Among 15 crystals that contain indium, one with an effective electron mass of 0.15 mₑ is sought, within 0.02 mₑ. The candidates are calculated one by one with rev-vdW-DF2 in VASP.

Earlier calculations give the band gap for every candidate. They are listed here.

```
candidate   structure  band gap (eV)
GaInAsCl          R3m          0.904
In2ICl           Amm2          1.023
AlInBN3          Cmcm          1.204
InB5N6             Cm          2.309
KInBrCl          Amm2          1.621
In2TeSe          C2/m          0.412
GaIn3Se3S          Cm          0.333
AlIn2Se3           P1          0.694
InBN2           P-62m          1.055
GaInS2         P6_3mc          0.867
In5BiS9            Cm          1.087
Ga3InSe4           Cm          0.432
In4Sb4SeS3         Cm          0.745
In4SeS3            P1          0.783
InAlN2           P3m1          0.605
```

Candidates are chosen with one trend in mind. In earlier results for crystals that contain indium, those with a larger band gap mostly show a larger effective electron mass.

For GaIn3Se3S, the first candidate, the effective electron mass is 0.09 mₑ.

This is too low. So a crystal with a larger band gap is next: In2TeSe, with 0.412 eV. It gives 0.13 mₑ.

This crystal meets the target. No further candidates were checked.